Here the search runs over crystals, not settings: 12 sheets that contain oxygen, each calculated in turn with vdW-DF-C09 in SIESTA, until one has an electron affinity of 2.839 eV within 0.200 eV.

We start from the band gap values of the candidates, which come from earlier calculations:

```
candidate          form  band gap (eV)
MgPb3O4        2 layers            2.4
CrClO          2 layers            0.6
YIO        single layer            3.5
PbO            2 layers            1.8
MoSnO5     single layer            2.3
ZnMoO4     single layer            3.0
Na2SnH6O6  single layer            4.0
IO3        single layer            1.3
MoO3           2 layers            1.5
PtO2           3 layers            1.4
BrO3       single layer            0.8
SnO        single layer            3.0
```

Earlier results for sheets that contain oxygen show that those with a larger band gap mostly have a smaller electron affinity. We use this to guide the choice.

Starting with CrClO, we get an electron affinity of 5.025 eV. Since the value is too high, the next candidate has a larger band gap: MoO3 with 1.5 eV, giving 6.897 eV. MoO3 does not follow the rule of thumb, since its result is further from the target. So band gap is only a rough guide, and the search continues. Since the value is too high, the next candidate has a larger band gap: YIO with 3.5 eV, giving 2.829 eV. So this is the crystal we wanted, found after three runs.